### Tuning the ionisation energy of TiO2 (P4_2/mnm) by thickness of a film with (100) faces

For TiO2 (P4_2/mnm), the thickness of a film with (100) faces is adjusted until the calculated ionisation energy lies within 0.020 eV of 7.543 eV. All runs use RPBE in VASP. The atomic positions and cell shapes come from an earlier relaxation with PBEsol. Runs can be performed at 4.6, 6.9, 9.2 and 11.5 Å, and at no other setting.

A first calculation at 4.6 Å returns 7.838 eV. An extreme setting was used first and gave a value above the target. The search is thus confined to the settings on the opposite side, of which 6.9 Å is taken next. It yields 7.649 eV. Right direction, insufficient step. Next run at 11.5 Å: 7.487 eV. Since the target is bracketed by the runs at 6.9 Å and 11.5 Å, an intermediate setting, 9.2 Å, is tried next. It gives 7.543 eV. The deviation from 7.543 eV is within the tolerance. The search is complete after four runs.